# Screening crystals of space group I-4m2 that contain antimony for a chosen formation energy

Among 8 crystals of space group I-4m2 that contain antimony, we seek one whose formation energy is -0.06 eV/atom, to within 0.01 eV/atom. Each candidate is calculated in turn with PET-OMat-S+D3(BJ), using UPET.

Earlier calculations provide the volume per atom for every candidate. These values are collected below.

\begin{tabular}{lr}
\hline
candidate & volume per atom (Å³) \\
\hline
AlGa2SbAs2 & 24.751 \\
Al2GaSbP2 & 22.926 \\
Al6GaSb7 & 29.089 \\
Al2InSbAs2 & 26.678 \\
Ga3Sb2As & 26.790 \\
Al5Sb2P3 & 23.461 \\
GaIn2Sb3 & 32.890 \\
Ga3In2Sb5 & 31.204 \\
\hline
\end{tabular}

For crystals of space group I-4m2 that contain antimony, earlier results indicate that the formation energy is mostly higher where the volume per atom is larger. The choice of candidate is guided accordingly.

The search starts at Al2GaSbP2, whose calculated formation energy is -0.29 eV/atom. The value lies below the target, which points to a crystal with a larger volume per atom. For Ga3In2Sb5, with 31.204 Å³, the result is -0.05 eV/atom. The value is within the tolerance of the target, and this crystal is the one sought.